Selecting one of the crystals of space group I-4m2 that contain nitrogen by its density

The target is a density of 7.98 g/cm³ with a tolerance of 0.20 g/cm³, among 11 crystals of space group I-4m2 that contain nitrogen. Calculations use MACE-MPA-0 in MACE, one candidate at a time. The following table gives the mean atomic mass, already known, for each candidate.

| candidate | mean atomic mass (u) |
|---|---|
| LaTaZn2N4 | 63.33 |
| VRuN | 55.34 |
| WMoN | 97.93 |
| Sc5Al2N7 | 26.91 |
| NbMnN | 53.95 |
| In5AsP2N2 | 73.90 |
| TiMnN | 38.94 |
| Al2GaP2N | 33.27 |
| MnMoN | 54.97 |
| Cs2INO8 | 44.56 |
| Sc2AlInN4 | 35.97 |

Earlier calculations on crystals of space group I-4m2 that contain nitrogen show mean atomic masses and densities rising mostly together: a higher mean atomic mass tends to come with a higher density. The search relies on this. For Sc2AlInN4, the first candidate, the calculated density is 5.35 g/cm³. This is too low, so the next candidate has a higher mean atomic mass: NbMnN, at 53.95 u. It gives 7.20 g/cm³. A straight line through the two latest results reaches the target at a mean atomic mass near 61.53 u. LaTaZn2N4 has the closest mean atomic mass of the remaining crystals, 63.33 u, and yields 7.92 g/cm³. This crystal is the match, and the search concludes.